**Candidates among crystals of space group C2/m for a required density**

A density of 13.164 g/cm³, to within 0.400 g/cm³, is sought among 15 crystals of space group C2/m. One candidate at a time is calculated with PBE+D3(BJ) in the unnamed plane-wave code. The following table gives the mean atomic mass, already known, for every candidate.

```
candidate    mean atomic mass (u)
Ga2O3                          37
NiO2                           30
Al2O3                          20
InSe                           97
I                             127
HgH4C4N2Cl2                    27
Sb                            122
C                              12
Pb                            207
Hg                            201
WS2                            83
SiO2                           20
H3C2                            5
MoS2                           53
Na                             23
```

In earlier results for crystals of space group C2/m, the mean atomic mass and the density mostly rise together: a higher mean atomic mass is accompanied by a higher density. The choice of candidates follows this trend.

The first crystal calculated is C, with a density of 2.250 g/cm³.

As the value lies below the target, Hg is selected, having a higher mean atomic mass of 201 u. It gives 13.097 g/cm³.

The target, 13.164 g/cm³, is met by this crystal, which is therefore the one sought.